The aim was a mean nearest-neighbour distance of 2.2269 Å for ZrTa2WC4 (Cmmm), to within 0.0003 Å, by adjusting the biaxial strain in the (010) plane. The calculations used PET-OMat-S in UPET. No settings other than 0, +1, +2 and +3 % can be used for the runs.

At 0 %, the calculation gives 2.2277 Å. An extreme setting was used first, and the value it produced is too high. The remaining options are all on one side, so the next run is at +2 %, with the result 2.2222 Å. The target lies between the results at 0 % and +2 %, so the next run was at +1 %, between the two. It gave 2.2270 Å. The search ends here, with 2.2270 Å at +1 %, after three runs. Exactly 2.2269 Å would be expected at about +1.02 %, by interpolation between the runs.